Using PBE in VASP 6.6.1, I searched for the thickness of a film with (0001) faces at which the calculated band gap of SiO2 (P3_121) equals 3.673 eV to within 0.008 eV. Calculations can be carried out only at the following settings: 7.4, 9.2, 11 and 12.9 Å.

The first run, at 7.4 Å, gave 3.509 eV. My first run, at an end of the range of settings, fell short of the target. With every remaining setting on one side of it, I continued with 11 Å and obtained 3.644 eV. The value moved toward the target without reaching it. I therefore continued to 12.9 Å and obtained 3.673 eV. The result agrees with the target within the tolerance, and the search was complete after three runs.

The table below lists all the runs described above in the order in which I carried them out.

| thickness (Å) | band gap (eV) |
|---|---|
| 7.4 | 3.509 |
| 11 | 3.644 |
| 12.9 | 3.673 |